# Lattice parameter a of Ti3SbO2 (P-3m1) as a function of pressure

This section finds, by PET-OMat-S calculations in UPET 0.3.1, the pressure at which the lattice parameter a of Ti3SbO2 (P-3m1) comes within 0.0040 Å of 3.1182 Å. Calculations are available only at 0, 3, 6, 9 and 12 GPa.

Starting at 0 GPa, the value obtained is 3.1561 Å. It is known that pressure usually shortens the lattice parameters. As the value so far is too high, the search continued with 6 GPa. The result was 3.1161 Å. This satisfies the tolerance for the target value 3.1182 Å, and the search ends after two runs. An interpolated estimate of the setting for exactly 3.1182 Å is 5.69 GPa.